Finding the biaxial strain in the (110) plane that gives AlPt3 (Cu3Au type) a chosen density

At which biaxial strain in the (110) plane does the density of AlPt3 (Cu3Au type) reach 17.656 g/cm³, within 0.020 g/cm³? Calculations with MEAM in LAMMPS 22 Jul 2025 answer this. The choice is limited to -1.6, -0.8, 0, +0.8 and +1.6 %, since runs are possible only there.

A first run at 0 % yields 17.548 g/cm³. So far the result is too low, and stretching a crystal usually lowers its density. The search therefore continues with −0.8 %, giving 17.661 g/cm³. This meets the target of 17.656 g/cm³ within the tolerance after two runs. Between the runs, exactly 17.656 g/cm³ corresponds to about −0.765 %.